Using tblite and GFN1-xTB, we sought the biaxial strain in the (001) plane at which the volume per atom of WMoSe2S2 (Pm) comes to 18.567 Å³, with a tolerance of 0.050 Å³. The possible settings are -1, 0, +1 and +2 %, and no others.

The first run, at -1 %, gives 17.916 Å³.

Because stretching a crystal usually gives it more volume, a result that is too low points to +1 %. That run gives 18.546 Å³.

That is within tolerance, so no further run is needed. The search took two runs.